Using GPAW at the PBEsol level, we search for the biaxial strain in the (0001) plane at which the mean nearest-neighbour distance of Ge11Pb5 (P3m1) equals 2.590 Å within 0.002 Å. The available runs are restricted to settings of 0, +1, +2 and +3 %.

At 0 %, the first result is 2.579 Å. The current value is too low. As stretching a crystal usually moves its atoms apart, the appropriate next setting is +2 %, for which the calculation returned 2.600 Å. The straight line through the preceding two runs meets the target at roughly +1.0 %. At the nearest available setting, +1 %, the result is 2.590 Å. This falls within the tolerance, and the search is accordingly concluded.